Out of 13 crystals of three elements, the search looks for one with a shear modulus of 14.24 GPa ± 2.00 GPa. Each candidate is calculated in turn with PBE+D3(BJ) in the unnamed plane-wave code.

Earlier calculations give the following values of volume per atom for the candidates.

| candidate | structure | volume per atom (Å³) |
|---|---|---|
| HfTiCl8 | P2 | 26.398 |
| Zn3CdSe4 | I-42m | 22.226 |
| LiAsBr4 | C2/m | 26.232 |
| P4S3O3 | C2 | 18.426 |
| Ni2TeSe | P4mm | 18.049 |
| TiTaSe4 | P-6m2 | 20.641 |
| ZrSnSe4 | P2/m | 25.179 |
| WSeS | P-3m1 | 18.611 |
| MoTeS | P6_3mc | 20.296 |
| ZnPbI4 | R-3m | 35.978 |
| Ta2Br5Cl3 | Cm | 27.359 |
| ZnCdSe2 | P-4m2 | 23.044 |
| Al2SeS | P-6m2 | 22.980 |

Earlier results for crystals of three elements show that those with a larger volume per atom mostly have a lower shear modulus. This guides the choice of the next candidate. Calculated first, HfTiCl8 has a shear modulus of 6.47 GPa. This result is too low. A crystal with a smaller volume per atom is therefore next. This is ZnCdSe2, with a volume per atom of 23.044 Å³. It gives 15.40 GPa. The search therefore ends with this crystal, having required two runs in total.